# Searching crystals of space group Cmcm for a target band gap

Using VASP at the HSE06 level, we looked for a crystal among 12 crystals of space group Cmcm whose band gap is 1.18 eV, within 0.20 eV, one calculation at a time. The crystal structures had been relaxed beforehand with r2SCAN. The candidates with their known mean atomic mass:

```json
[
  {"candidate": "Si", "mean atomic mass (u)": 28.1},
  {"candidate": "SrNiS2O", "mean atomic mass (u)": 45.3},
  {"candidate": "CsAu2Cl3", "mean atomic mass (u)": 105.5},
  {"candidate": "Ge", "mean atomic mass (u)": 72.6},
  {"candidate": "BiSbSe4", "mean atomic mass (u)": 107.8},
  {"candidate": "Ca4BiAsO", "mean atomic mass (u)": 65.7},
  {"candidate": "CsLi2Cl3", "mean atomic mass (u)": 42.2},
  {"candidate": "BaSrZr2O6", "mean atomic mass (u)": 50.3},
  {"candidate": "VAlO4", "mean atomic mass (u)": 23.7},
  {"candidate": "MgSO4", "mean atomic mass (u)": 20.1},
  {"candidate": "CsCu2Cl3", "mean atomic mass (u)": 61.1},
  {"candidate": "TaVO5", "mean atomic mass (u)": 44.6}
]
```

Going by earlier results for crystals of space group Cmcm, candidates with a higher mean atomic mass should mostly have a smaller band gap, so the choice is made on that basis.

1. The search starts with CsCu2Cl3, giving 3.69 eV.
2. The result is above the target, so we moved to CsAu2Cl3, whose mean atomic mass is higher at 105.5 u. It gives 3.18 eV.
3. That is too high, so next is a crystal with a higher mean atomic mass: BiSbSe4, at 107.8 u. It gives 1.07 eV.

This crystal matches the target of 1.18 eV, and the search stops.